For SiO2 (rutile), the goal is an in-plane stress of 9.7 GPa, with a tolerance of 2.0 GPa. The setting to vary is the biaxial strain in the (100) plane, and each run is a non-SCC DFTB calculation in DFTB+ 25.1. The available runs cover -2, -1, +1 and +2 % and nothing in between.

At -2 %, the first calculation yields -22.4 GPa.

So far the result is too low, and more stretching needs more tensile stress. That points the search toward +1 %, where the value becomes 10.3 GPa.

With the target reached within the tolerance, no further runs are needed. In total the search took two runs.

Exactly 9.7 GPa would lie at about +0.94 %, judging by interpolation between the runs.